We look for the biaxial strain in the (100) plane that brings the density of LuOs2Si2 (I4/mmm) to 12.399 g/cm³ (tolerance 0.040 g/cm³), calculating with PBEsol in VASP. The choice is limited to -3, -1.5, 0, +1.5 and +3 %. Settings in between can't be run.

Run one is at +3 % and yields 12.219 g/cm³. The value so far is too low. Since stretching a crystal usually lowers its density, the next setting to try is 0 %. It gives 12.608 g/cm³. A linear estimate from the last two points puts the target near +1.6 %. We run the closest available setting, +1.5 %, and get 12.407 g/cm³. This meets the target, and we stop.